**Selecting one of the crystals of space group P-3m1 by its density**

The question is which of 11 crystals of space group P-3m1 has a density of 10.5 g/cm³, within 0.3 g/cm³. The density was calculated for one candidate at a time, with PBE in GPAW 26.7.0. Each candidate's mean atomic mass, which was available beforehand, is given below.

\begin{tabular}{lr}
\hline
candidate & mean atomic mass (u) \\
\hline
HfMo2N3 & 68.74 \\
HfMoN2 & 75.61 \\
Hf2TaC3 & 95.66 \\
Ag2Sn3 & 114.37 \\
ScNb & 68.93 \\
CrW2 & 139.89 \\
Ba3Nb2CdO9 & 56.95 \\
ZnSn2Te3 & 114.27 \\
Lu2MgC2 & 79.65 \\
Ta2NbCo9 & 82.10 \\
TiAl4C4 & 22.65 \\
\hline
\end{tabular}

Earlier results for crystals of space group P-3m1 show that those with a higher mean atomic mass mostly also have a higher density, and this is used to guide the choice of candidates. The calculation for TiAl4C4, the first candidate, gives 3.3 g/cm³. That is too low, so the next candidate should have a higher mean atomic mass: Ta2NbCo9, at 82.10 u. It gave 11.3 g/cm³. A linear estimate from the last two points places the target near a mean atomic mass of 76.15 u. The closest remaining candidate is HfMoN2, at 75.61 u, which yielded 11.4 g/cm³. Contrary to the expected trend, HfMoN2 took the result further from the target. The mean atomic mass alone does not decide the outcome. Since the result is above the target, I chose a crystal with a lower mean atomic mass, namely HfMo2N3 (68.74 u), which gave 10.7 g/cm³. This is the crystal in question, and the search ends after four runs.